Using PBE in Quantum ESPRESSO, I searched for the share of Al replaced by Cd at which Al2PN (P3m1) has a lattice parameter c of 5.882 Å, within 0.030 Å. The answer has to come from runs at 0, 5.56, 12.5 and 25 %, as I cannot run at any other setting.

At 0 %, the first run gives 5.794 Å.

At the extreme setting used first, the result was too low. I therefore turned to the remaining side and ran 12.5 %, which gives 6.028 Å.

A straight line through the two latest runs points to about 4.7 %. The nearest available setting is 5.56 %, where I obtained 5.903 Å.

This is within the tolerance, so I ended the search here.